## Pressure as a handle on the lattice parameter a of Bi (Pm-3m)

Let's find, for Bi (Pm-3m), the pressure at which the lattice parameter a is 3.2330 Å, allowing 0.0030 Å either way. The calculations are done with PBE in GPAW 26.7.0. Here the choice is fixed in advance: a run is possible at 0, 1, 2 and 3 GPa and at no other setting.

First we try 0 GPa, which gives 3.2741 Å. With the value too high, and given that pressure usually shortens the lattice parameters, the next setting to try is 2 GPa. It gives 3.2319 Å. That is within the tolerance, so we stop. To get exactly 3.2330 Å, interpolation between the runs suggests about 1.95 GPa.